# Searching among crystals of four elements for a given band gap

Which of 15 crystals of four elements has a band gap of 1.9 eV, to within 0.1 eV? To answer this, the band gap is calculated for one candidate at a time, with PBE in PySCF. For each candidate we already know the mean atomic mass, as listed below.

| candidate | structure | mean atomic mass (u) |
|---|---|---|
| CsCdI2Cl | Pmmm | 106.91 |
| Rb2K2SeS4 | Cmm2 | 50.70 |
| EuPdPtAs2 | P4/nmm | 120.66 |
| SrHfSb2Te2 | P4mm | 127.47 |
| Cs2SnI3Cl3 | Fmm2 | 96.84 |
| CaMoGeO6 | P312 | 33.85 |
| BaSn2PbO6 | Fm-3m | 67.79 |
| TiSnPb2O6 | Amm2 | 67.70 |
| In3Ge2BiS8 | C222 | 68.23 |
| WMoSiN | Pmm2 | 80.47 |
| YAl2GaN4 | P3m1 | 33.58 |
| AlGa2As2N | P3m1 | 55.05 |
| Ba3ZnP2O | P4/mmm | 79.33 |
| Sr2HfGeO6 | Fm-3m | 52.24 |
| Pb8Te3Se3S2 | Pmm2 | 146.34 |

Among crystals of four elements, a higher mean atomic mass has mostly gone together with a smaller band gap in earlier results, and this is used to choose among the candidates. First, In3Ge2BiS8 is calculated, giving 0.0 eV. Since the value falls short of the target, the next candidate should have a lower mean atomic mass. This is YAl2GaN4, at 33.58 u, which yields 2.1 eV. Assuming a straight line through the last two results gives an estimated mean atomic mass of 36.88 u. Of the candidates still open, CaMoGeO6, with 33.85 u, is closest. It gives 1.9 eV. That matches the target, 1.9 eV, and the search ends here.